At which pressure does the lattice parameter c of CoCu2Ag3 (P4mm) reach 11.1843 Å, within 0.0060 Å? Calculations with PBE in VASP are used to answer this question. Within this study, a crystal can be computed at 0, 1.5, 3 and 4.5 GPa only.

The first run, at 0 GPa, gives 11.2287 Å. It is well established that pressure usually shortens the lattice parameters. As the current result was too high, the setting 1.5 GPa was the sensible next choice, and it returned 11.1847 Å. The result falls within the tolerance, which concludes the search.